Question: which of 14 films that contain bismuth has a band gap of 0.56 eV, within 0.09 eV? The band gap is calculated with r2SCAN in the unnamed plane-wave code, one candidate at a time. From earlier calculations, the candidates have the following mean nearest-neighbour distances:

| candidate | crystal structure | film | mean nearest-neighbour distance (Å) |
|---|---|---|---|
| Ga5Bi3As2(110) | – | 11 Å, As at the surface | 2.60 |
| MgBi2O6(100) | P4_2/mnm | 9.7 Å | 2.05 |
| SrBiClO2(100) | Cmcm | 11.4 Å | 2.37 |
| BiAsSe(110) | Pnma | 3.5 Å | 2.56 |
| Sr2SnBiP2(110) | P4mm | 12.6 Å | 2.69 |
| NiBi(11-20) | NiAs type | 4.1 Å | 2.56 |
| SrBiIO2(100) | Cmcm | 11.7 Å | 2.45 |
| Ga2BiSb(11-20) | R3m | 4.5 Å | 2.64 |
| CdSiBi2(110) | I-42d | 4.6 Å | 2.66 |
| ThBiSe(101) | P4/nmm | 11.6 Å | 3.04 |
| PbBi(110) | P4/mmm | 7.5 Å | 3.42 |
| LaBiTeO2(100) | I4mm | 6.1 Å | 2.45 |
| In3BiS6(010) | P2_1/m | 3.9 Å | 2.45 |
| NbBiO4(110) | Cmc2_1 | 3.8 Å | 1.95 |

Since a larger mean nearest-neighbour distance has mostly meant a smaller band gap for films that contain bismuth in earlier results, the next candidate is picked by its mean nearest-neighbour distance. MgBi2O6(100) comes first. Its band gap is 0.97 eV. This is too high. The next candidate should have a larger mean nearest-neighbour distance. SrBiClO2(100), at 2.37 Å, gives 2.08 eV. Against the rule of thumb, SrBiClO2(100) lands further from the target. The mean nearest-neighbour distance alone does not decide the result, and the search continues. To come down, the next choice is ThBiSe(101), whose mean nearest-neighbour distance of 3.04 Å is larger. It gives 0.00 eV. A straight line through the last two results puts the target at a mean nearest-neighbour distance of about 2.86 Å. Of those left, Sr2SnBiP2(110) comes nearest (2.69 Å) and gives 0.00 eV. The result is too low. Next comes SrBiIO2(100), whose mean nearest-neighbour distance is smaller (2.45 Å). It gives 2.04 eV. The result is too high. Next comes CdSiBi2(110), whose mean nearest-neighbour distance is larger (2.66 Å). It gives 0.54 eV. The result meets the target of 0.56 eV, which ends the search with this crystal.